Finding the biaxial strain in the (11-20) plane at which InAg9Sn2 (P-6m2) reaches a given volume per atom

The task is to find the biaxial strain in the (11-20) plane at which InAg9Sn2 (P-6m2) has a volume per atom of 20.245 Å³, within 0.030 Å³, using PET-OMat-S in UPET 0.3.1. Calculations are available only at the following settings: -2.4, -1.2, 0, +1.2 and +2.4 %.

The search begins at 0 %, with a result of 19.819 Å³. The value so far is too low. Since stretching a crystal usually gives it more volume, the next run uses +2.4 %, which gives 20.250 Å³.

With this value inside the tolerance, the search is complete after two runs. Interpolation between the runs places exactly 20.245 Å³ at about +2.37 %.